Finding the share of Se replaced by Te that sets the band gap of CaSe (rock salt)

For CaSe (rock salt) we seek the share of Se replaced by Te that brings its band gap to 1.86 eV, allowing a tolerance of 0.03 eV. The calculations are run with PBEsol in FLEUR. The settings at which a run can be made are 0, 25, 50, 75 and 100 %, and none besides.

Starting at 25 %, the result is 1.71 eV.
Too low so far. To learn which way the value moves, we add a run at 75 %, which yields 1.46 eV.
The direction was wrong, so 0 %, on the opposite side, comes next, giving 1.88 eV.
This lies within the tolerance, so we are finished after three runs.